The question was at which share of S replaced by Se the lattice parameter a of SiS2 (CdI2 type) reaches 3.2982 Å, within 0.0100 Å. We answered it with r2SCAN+D3(BJ) calculations in the unnamed plane-wave code. Calculations could be set up at 0, 25, 50, 87.5 and 100 % and at no other settings.

A first run was made at 87.5 % and gave 3.4525 Å. Because the value was too high and one run gave no direction, we made a second run at 50 %. It came out at 3.3757 Å. Still short of the target, though moving the right way. We went on to 25 %, which gave 3.3239 Å. The direction was right, but the step fell short. We went further, to 0 %, and got 3.2746 Å. We found no setting that hit 3.2982 Å within the tolerance. The neighbouring settings 0 % and 25 % fell on either side of it, and the closer result came from 0 %, at 3.2746 Å. A straight line through both results crossed the target near 12 %.